The task was to find the biaxial strain in the (0001) plane that brought the in-plane stress of BN (P-6m2) to 29.668 GPa, within 3.000 GPa. Each run was a rev-vdW-DF2 calculation done in VASP 6.6.1. We restricted ourselves to -3, -1.5, +1.5 and +3 %, because no calculations could be carried out at any other setting.

The first run, at +1.5 %, gave 15.196 GPa. At this point the value was too low. We knew that more stretching needs more tensile stress, so we chose +3 % as the next setting, on the side that this pointed to. It gave 28.293 GPa. This met the target of 29.668 GPa within the tolerance, so we stopped.